**Setting the pressure to hit a target mean nearest-neighbour distance for Ru (hcp)**

To find the pressure that gives Ru (hcp) a mean nearest-neighbour distance of 2.634 Å (within 0.001 Å), I ran CP2K 2026.2 with PBEsol at several settings. We can only run it at 0, 2, 4 and 8 GPa.

First I tried 0 GPa. The result was 2.644 Å. The value is too high. From physics, pressure usually brings the atoms closer together. So the next run uses 2 GPa. The result is 2.639 Å. A straight line through the last two runs reaches the target at about 4.0 GPa. The nearest available setting is 4 GPa. It gave 2.634 Å. This lies within the tolerance of the target. The search took three runs.